Locating the biaxial strain in the (001) plane at which FeN (zinc blende) attains a given strain normal to the plane

The aim was to find the biaxial strain in the (001) plane for which FeN (zinc blende) has a strain normal to the plane of -1.834 %, to a tolerance of 0.300 %. Calculations were carried out with PBE in CP2K 2026.2. Runs are available at -2.4, -1.2, +1.2 and +2.4 % and at no other settings.

The first run was performed at +2.4 % and gave -3.229 %. The next setting, -1.2 %, was selected on physical grounds: the value so far was too low, and a crystal that is stretched in a plane usually gets thinner across it. This run gave 1.752 %. A linear estimate based on the last two runs places the target near +1.4 %. We therefore calculated at +1.2 %, the closest available setting, and obtained -1.662 %. The result is within the tolerance, and no further runs were needed. In total the search took three runs.

For reference, the runs described above are summarised below in chronological order.

| strain (%) | normal strain (%) |
|---|---|
| 2.4 | -3.229 |
| -1.2 | 1.752 |
| 1.2 | -1.662 |